The task is to find, among 15 crystals of space group C2/m, one with an effective hole mass of 6.991 mₑ within 0.100 mₑ. Candidates are calculated one after another using LDA in SIESTA. The crystal structures had been relaxed with PBEsol before these calculations were carried out.

The table below lists the band gap of every candidate, taken from earlier calculations.

| candidate | band gap (eV) |
|---|---|
| Rb2CaHfSe4 | 0.84 |
| Al2Ga2GeO8 | 2.86 |
| YSc3In2N6 | 0.62 |
| BaMg2SbAs | 0.98 |
| Al4SiO8 | 4.45 |
| LiCrS2 | 0.59 |
| Y2InN3 | 1.46 |
| Li2ScBiS4 | 1.45 |
| Al2Ga2SiO8 | 3.32 |
| Zr3Ti2O10 | 2.30 |
| Sc4AlGaN6 | 0.57 |
| Y2Al4GaInN8 | 0.72 |
| Rb2GeSe3 | 1.33 |
| Sc4InN5 | 0.63 |
| LiNbO3 | 3.56 |

Among crystals of space group C2/m, a larger band gap has mostly gone with a larger effective hole mass in earlier results. This helps us decide which candidate to try.

1. The first candidate is Y2Al4GaInN8, whose effective hole mass comes out at 0.495 mₑ.
2. This is too low, so the next candidate should have a larger band gap: Al4SiO8, with 4.45 eV. It gives 7.045 mₑ.

That matches the target of 6.991 mₑ within the tolerance, and the search is complete after two runs.